## Searching among crystals that contain aluminium for a crystal with a chosen formation energy

This search looks among 10 crystals that contain aluminium for a formation energy of -0.4486 eV/atom within 0.0400 eV/atom. Each candidate is calculated in turn with PBE in VASP.

Earlier calculations already provide volume per atom for all candidates, summarised in this table.

```
candidate     structure  volume per atom (Å³)
Al3InAs2P2           P1                 23.44
V9Al2Ga10          C2/m                 15.56
Al3InN4              Pm                 11.86
AlInSbN             R3m                 22.27
Zr2NbAl9           C2/m                 17.10
Al4In4Bi7As        Imm2                 35.17
Al7Cu3Ir2Ru2       P4mm                 13.51
Zr10Al3P3         P-62m                 19.51
AlIn               Imma                 22.31
YAl3N4             R-3m                  9.98
```

Earlier results for crystals that contain aluminium show that those with a larger volume per atom mostly have a higher formation energy. This guides the choice among the candidates.

The first candidate is AlIn, with a formation energy of 0.1854 eV/atom. Since the result is above the target, Al3InN4 is chosen next for its smaller volume per atom of 11.86 Å³. Its result is -0.9676 eV/atom. From the last two results, a straight line points to a volume per atom of about 16.56 Å³. Closest to that is Zr2NbAl9, with 17.10 Å³, which gives -0.4494 eV/atom. This crystal is the one that was looked for, and the search ends here.